The question addressed is at which biaxial strain in the (100) plane the band gap of Al2GaInN4 (P-42m) comes to 1.74 eV, within 0.02 eV. It is answered with LDA calculations in VASP. Runs are restricted to 0, +1.5, +3 and +4.5 %.

A value of 2.08 eV results from the initial run at 0 %. +3 % was chosen next and gave 1.79 eV. It was selected because the first run, made at an extreme setting, gave a value that was too high, which leaves only the settings on one side. The change was in the right direction but too small. A further step to +4.5 % is made and gives 1.67 eV. 1.74 eV is bracketed by the results for +3 % and +4.5 %, two neighbouring settings, but neither result is within the tolerance, so no setting is found. The nearest result, 1.79 eV, was obtained for +3 %. Interpolation along a straight line between the two gives about +3.6 %.